Which biaxial strain in the (11-20) plane gives Al2SbAs (R3m) an in-plane stress of -2.58 GPa? The tolerance is 0.20 GPa. Runs with TPSS in VASP settle this. Each run must use one of the settings -2, -1, +1 and +2 %.

At +2 % the result is 2.40 GPa.

The result up to now is too high. The relevant fact is that more stretching needs more tensile stress. This points toward -1 %. At -1 % the value is -1.27 GPa.

The last two runs define a straight line. It meets the target at about -2.1 %. At -2 %, the nearest setting, the value is -2.56 GPa.

This is close enough to the target. No further runs are needed.

Every run is listed in the table that follows. The rows keep the order in which the runs were made.

| strain (%) | in-plane stress (GPa) |
|---|---|
| 2 | 2.40 |
| -1 | -1.27 |
| -2 | -2.56 |